### Ga2In2AsP3 (R3m): choice of strain along [0001] under uniaxial stress for a target volume per atom

For Ga2In2AsP3 (R3m), the strain along [0001] under uniaxial stress is varied until the volume per atom comes within 0.03 Å³ of 24.29 Å³. All runs use GFN1-xTB in tblite. Only -3, -1.5, 0, +1.5 and +3 % can be used as settings.

The first calculation is done at 0 %. It gives 24.42 Å³. So far the result is too high. Since stretching a crystal usually gives it more volume, the search moves to −3 %. The value there is 24.12 Å³. By a straight line through the last two results, the target lies at about −1.3 %. −1.5 % is the nearest setting that can be used. It gives 24.27 Å³. That is within the allowed distance from 24.29 Å³. The search is complete.